At which share of N replaced by Sb does the lattice parameter a of GaIn3N4 (Pm) reach 5.6833 Å, within 0.1000 Å? Calculations with PET-OMat-S in UPET answer this. Runs can only be done at 0, 50, 75 and 100 %. Nothing in between is available.

The search begins at 50 %, with a result of 6.5272 Å. The value is above the target. To find the direction, a second run is made at 0 %, giving 5.6567 Å.

This meets the tolerance, which ends the search after two runs. Linear interpolation between the runs places an exact 5.6833 Å near 1.5 %.